We want the strain along [111] under uniaxial stress that brings the density of BAs (zinc blende) to 5.055 g/cm³, to within 0.006 g/cm³. Calculations with MACE-MPA-0 in MACE 0.3.16 are used to find it. Calculations are available only at the following settings: 0, +1.5, +3 and +4.5 %.

The first run, at 0 %, gives 5.129 g/cm³. The next run uses +3 %. It was chosen because the value so far is too high and because stretching a crystal usually lowers its density. The result is 5.055 g/cm³. This meets the target within the tolerance, and the search is complete after two runs.